Which of the crystals of space group P-4m2 reaches a given mean nearest-neighbour distance

We calculate the mean nearest-neighbour distance of 11 crystals of space group P-4m2 one by one with PET-MAD-S 1.6 in UPET until one reaches 2.0266 Å within 0.0400 Å. Each candidate comes with a known mean atomic mass, collected in the table below.

| candidate | mean atomic mass (u) |
|---|---|
| Zn2SeO | 56.43 |
| NaIn3Sb2Te2 | 108.27 |
| SnC3 | 38.69 |
| GeC3 | 27.17 |
| AlIn5Sb6 | 110.97 |
| GeSnC2 | 53.84 |
| Ga2BiSb | 117.55 |
| MgZnS2 | 38.45 |
| KYCdN2 | 53.69 |
| Ca3Hf3Si2C2 | 73.59 |
| SiC3 | 16.03 |

Earlier results establish a rule that holds for crystals of space group P-4m2: the mean atomic mass and the mean nearest-neighbour distance mostly rise together. This rule steers the search.

The search starts at AlIn5Sb6, whose mean nearest-neighbour distance is 2.7940 Å. We continue with GeSnC2, whose mean atomic mass is lower at 53.84 u, because the last result is too high. This yields 2.0519 Å. The value lies within the tolerance, so this is the crystal in question and no further candidates need checking.